We sought, among 12 crystals that contain indium, a crystal with a mean nearest-neighbour distance of 2.1296 Å, within 0.0300 Å. The mean nearest-neighbour distance was calculated for one candidate at a time with rSCAN in VASP 6.6.1. The table below lists the candidates together with their mean atomic mass, which is known in advance.

```
candidate	structure	mean atomic mass (u)
AlGaInN3	P3m1	42
ScIn2N3	P3m1	53
InN	NiAs type	64
InB3P4	P-43m	34
AlGaInP3	P3m1	51
InAlN2	Pmn2_1	42
Sc2GaInO6	P-6m2	37
AlGaInAs3	P3m1	73
AlGaInSb3	P3m1	96
ScGaIn2N4	Pm	50
ScInO3	C2/m	42
MgInAg2	Heusler	89
```

Earlier results for crystals that contain indium show that those with a higher mean atomic mass mostly have a larger mean nearest-neighbour distance, and this trend was used to guide the choice of candidates.

1. Starting with AlGaInSb3, the calculated mean nearest-neighbour distance is 2.6961 Å.
2. Since the result is too high, a candidate with a lower mean atomic mass was selected, namely InN (64 u), which gives 2.3512 Å.
3. As the result exceeds the target, we turned to ScGaIn2N4, whose mean atomic mass is lower (50 u). The calculated value is 2.0393 Å.
4. A straight line through the last two results puts the target at a mean atomic mass of about 54 u. Of the remaining candidates, ScIn2N3 comes closest (53 u), and it gives 2.1302 Å.

This crystal meets the requirement, and no further candidates were examined.